Which of 10 crystals that contain tellurium has a band gap of 0.263 eV, to within 0.030 eV? We calculate the band gap with PBEsol in GPAW with local orbitals, one candidate at a time. Before these calculations, the structures were relaxed with a different method, HSE06. Before any calculation, we already know the mean atomic mass of each candidate, as listed below.

```
candidate              mean atomic mass (u)
Zn2AlCuTe4 (I-4)                       91.5
Zn2AlCuTe4 (Aem2)                      91.5
SrCa2Te3 (Immm)                        91.8
Zn2AlCuTe4 (I-42m)                     91.5
Sc2GeTe4 (I-4m2)                       96.1
Zn2AlCuTe4 (Ama2)                      91.5
Ge4Te3Se (Cm)                          94.0
Ge4Te3Se (Pm)                          94.0
Al2Ag2TeSe3 (C2)                       79.3
AlAgTeSe (I2_12_12_1)                  85.4
```

A useful guide comes from earlier results for crystals that contain tellurium. Those with a higher mean atomic mass mostly have a smaller band gap, so we pick candidates with this in mind.

Our first candidate, Zn2AlCuTe4 (I-42m), has a band gap of 0.980 eV. Since we are above the target, we choose a crystal with a higher mean atomic mass. Sc2GeTe4, at 96.1 u, gives 0.252 eV. This is our crystal: Sc2GeTe4 gives 0.252 eV, which meets the target of 0.263 eV. The search took two runs.